A target Young's modulus in crystals that contain tungsten

Here's the question. We have 10 crystals that contain tungsten. Which one has a Young's modulus of 233 GPa, within 10 GPa? We calculate the Young's modulus with PET-OMat-S in UPET, one candidate at a time. The table below shows the formation energy for each candidate. We have these from earlier calculations.

| candidate | formation energy (eV/atom) |
|---|---|
| NbWSi2 (R-3m) | 0.15 |
| Nb3Co6AgW3 (Cm) | 0.05 |
| TaWCN (P4/mmm) | -0.24 |
| Nb2NiWMo4 (P4/mmm) | 0.07 |
| WMoN2 (Pmm2) | -0.31 |
| NbCrW2AsP (P4mm) | -0.13 |
| TaV2WC4 (C2/m) | -0.34 |
| RuWN (P4/nmm) | -0.13 |
| AlWN2 (P-3m1) | -0.68 |
| TaNbWC3 (Imm2) | -0.31 |

For crystals that contain tungsten, a higher formation energy mostly goes with a lower Young's modulus. That is what earlier results show. So it guides our choice.

The first run is NbCrW2AsP, and it gives 280 GPa. The value is too high, so we move to a higher formation energy. We take Nb3Co6AgW3 (0.05 eV/atom) and get 246 GPa. Put a straight line through the last two results. It puts the target at a formation energy of about 0.12 eV/atom. Of those left, NbWSi2 comes closest, at 0.15 eV/atom. It gives 168 GPa. A linear estimate from the last two results says: formation energy near 0.07 eV/atom. The nearest candidate left is Nb2NiWMo4, with 0.07 eV/atom. Result: 203 GPa. So the search ends without a match. From what we have seen, and from the rule we used, the right crystal would have its formation energy between 0.05 eV/atom and 0.07 eV/atom. No remaining candidate has that. The closest was Nb3Co6AgW3, with 246 GPa.